# Looking for the right minimum direct gap among crystals of four elements

The search here runs through 12 crystals of four elements, looking for a minimum direct gap of 0.951 eV within 0.200 eV. Each candidate is calculated in turn with HSE06@PBE, using GPAW 26.7.0. The structures themselves come from an earlier relaxation with r2SCAN.

The mean atomic mass of every candidate is already known and is listed below.

```json
[
  {"candidate": "Zn2SiH2O5", "structure": "Imm2", "mean atomic mass (u)": 24},
  {"candidate": "Zn2Al3GaO8", "structure": "Cm", "mean atomic mass (u)": 29},
  {"candidate": "Ba2YInSe5", "structure": "Cmc2_1", "mean atomic mass (u)": 97},
  {"candidate": "SrCaHf2O6", "structure": "P4/mmm", "mean atomic mass (u)": 58},
  {"candidate": "AlGa3SbAs3", "structure": "Amm2", "mean atomic mass (u)": 73},
  {"candidate": "ZnCd5SeS5", "structure": "P2", "mean atomic mass (u)": 72},
  {"candidate": "ZrSn2Pb3O9", "structure": "Pmm2", "mean atomic mass (u)": 73},
  {"candidate": "Zn2AlGa3O8", "structure": "R-3m", "mean atomic mass (u)": 35},
  {"candidate": "BaSr2Sn3O9", "structure": "P4/mmm", "mean atomic mass (u)": 54},
  {"candidate": "Cd2SiH2O5", "structure": "Imm2", "mean atomic mass (u)": 33},
  {"candidate": "CsLaSb2O7", "structure": "P4/mmm", "mean atomic mass (u)": 57},
  {"candidate": "Pb4TeSeS2", "structure": "C2/m", "mean atomic mass (u)": 137}
]
```

For crystals of four elements, earlier calculations suggest that the minimum direct gap is mostly smaller when the mean atomic mass is higher. The choice of candidates follows that trend.

The search starts with Ba2YInSe5, which gives 2.005 eV. Too high, then. Next is Pb4TeSeS2, whose mean atomic mass of 137 u is higher, and it yields 0.873 eV. That matches the target of 0.951 eV, so this crystal is the one sought.